The hunt through films that contain gallium for a given electron affinity

Among 10 films that contain gallium, we look for one whose electron affinity is 4.02 eV, give or take 0.03 eV, using r2SCAN in VASP to calculate one candidate after another. The structures themselves come from an earlier relaxation with PBEsol.

Earlier calculations supply one number per candidate, the band gap:

| candidate | crystal structure | film | band gap (eV) |
|---|---|---|---|
| Ga2AsN(11-20) | R3m | 7.2 Å | 0.76 |
| Al4GaSb4P(11-20) | R3m | 8.5 Å | 0.97 |
| Ga2In2SbAs3(11-20) | R3m | 4.2 Å | 1.66 |
| Al4GaSb5(100) | Imm2 | 8.7 Å | 0.90 |
| GaAgSe2(110) | I-42d | 6.3 Å | 1.62 |
| Li2AlGaO4(010) | C2/m | 7.1 Å | 3.20 |
| GaInSbAs(11-20) | R3m | 10.8 Å | 0.88 |
| Al2GaSb3(11-20) | P3m1 | 8.7 Å | 0.87 |
| Al2GaIn3As3P3(010) | Cm | 12.3 Å | 1.43 |
| GaIn4As5(11-20) | R3m | 6.4 Å | 0.62 |

A pattern from earlier results for films that contain gallium helps here: those whose band gap is larger mostly have an electron affinity that is smaller.

First up is GaIn4As5(11-20), which gives 4.52 eV.

That is too high, so the next candidate should have a larger band gap: Al2GaIn3As3P3(010), at 1.43 eV. It gives 4.03 eV.

This is the crystal the search was looking for, found after two runs.